This section searches 12 crystals of space group Pm for one whose effective electron mass is 1.66 mₑ, within 0.06 mₑ. Each candidate is calculated in turn with r2SCAN+D3(BJ) in VASP 6.6.1. Earlier calculations give the following minimum direct gap for each of the candidates.

```
candidate    minimum direct gap (eV)
GaIn3S4                        1.315
ZrTiP2Cl2                      1.805
HfPt3Se5S3                     0.874
GaIn3Te4                       0.597
GaIn3Se4                       0.826
HfPtSe2S2                      0.974
Sb4Se3S3                       1.194
In8Se7S                        0.877
Li2C2SN2O                      4.834
WSeS                           1.362
Bi2Sb2Te5Se                    0.527
BiSbTe2Se                      0.411
```

The search is guided by earlier results for crystals of space group Pm, in which those with a larger minimum direct gap mostly also have a larger effective electron mass.

The search starts with In8Se7S, which gives an effective electron mass of 0.13 mₑ.

This is below the target, and Li2C2SN2O is chosen next for its larger minimum direct gap of 4.834 eV. It yields 1.61 mₑ.

This is the crystal sought, since its result meets the target of 1.66 mₑ.